### Selection of a crystal with a given volume per atom from a set of crystals of space group Pmmn

Which of 13 crystals of space group Pmmn has a volume per atom of 9.4 Å³, to within 0.8 Å³, is determined by calculating one candidate after another with MACE-MPA-0 in MACE 0.3.16. The table below summarizes the mean atomic mass of each candidate, which does not need to be calculated.

\begin{tabular}{lr}
\hline
candidate & mean atomic mass (u) \\
\hline
CoSi & 43.51 \\
ZrTiSe4 & 75.83 \\
TiAlN2 & 25.72 \\
AlNi3 & 50.77 \\
Ti2SiC & 33.96 \\
ZnCdO2 & 52.45 \\
PtSi & 111.58 \\
Hf2SiC & 99.27 \\
AlCo3 & 50.95 \\
HfNbN2 & 74.85 \\
CoRuSi4 & 45.39 \\
Cs3AgGe4 & 99.64 \\
Zr2SiC & 55.64 \\
\hline
\end{tabular}

Candidates were chosen with reference to earlier results for crystals of space group Pmmn, which show that a higher mean atomic mass mostly goes with a larger volume per atom.

1. The first candidate is HfNbN2, for which a volume per atom of 11.2 Å³ is obtained.
2. With the result above the target, Zr2SiC is selected next for its lower mean atomic mass of 55.64 u. This yields 16.0 Å³.
3. For Zr2SiC, the deviation from the target increased rather than decreased, indicating that the mean atomic mass does not fully account for the result. The search proceeds nonetheless. A crystal with a lower mean atomic mass is required because the result lies above the target. Ti2SiC, with a mean atomic mass of 33.96 u, is calculated next and gives 13.0 Å³.
4. This result is too high, so a crystal with a lower mean atomic mass is taken next: TiAlN2, with a mean atomic mass of 25.72 u. It gives 9.1 Å³.

As this value lies within the tolerance of the target, the search among the crystals was concluded with this candidate.